**Finding a crystal with a given ionisation energy among films that contain aluminium**

Here the task was to find, among 10 films that contain aluminium, a crystal with an ionisation energy of 5.37 eV (tolerance 0.02 eV). We worked through them one by one with LDA calculations in GPAW 26.7.0.

The table below gave the band gap for every candidate, taken from earlier calculations.

```
candidate,crystal structure,film,band gap (eV)
AlGaInAs3(11-20),P3m1,8.1 Å,1.020
AlInAsP(11-20),R3m,10.1 Å,0.818
AlN(10-10),wurtzite,21.4 Å,2.836
AlInSbAs(11-20),P3m1,6.4 Å,0.388
AlGa2Sb3(11-20),P3m1,4.3 Å,1.085
InAlSb2(11-20),R3m,4.4 Å,1.205
GaAl3As4(010),Cm,9.9 Å,1.408
Al2PN(11-20),P3m1,6.9 Å,1.506
Al4As3N(10-10),–,"14 Å, N at the surface",0.959
Al2InSb2As(100),I-4m2,4.3 Å,0.927
```

Earlier results for films that contain aluminium showed that those with a larger band gap mostly had a higher ionisation energy. We used that to guide the choice. First up was AlInSbAs(11-20). Its ionisation energy was 5.17 eV. To bring the value up, the next pick had a larger band gap. It was AlInAsP(11-20), whose band gap was 0.818 eV, and the result was 5.38 eV. So this was the crystal we had been looking for.